The question is at what biaxial strain in the (001) plane the maximum atomic spin moment of AlNi6Pd (P4/mmm) equals 0.470 μB, give or take 0.005 μB. Each run is a PBEsol calculation in VASP. Calculations can be done at -1.6, -0.8, 0, +0.8 and +1.6 % and at no other setting.

We start at 0 % and get 0.446 μB. That is too low. One run alone does not tell which way to go, so the next is at +0.8 %. It gives 0.470 μB. That is within the tolerance, so the search stops here.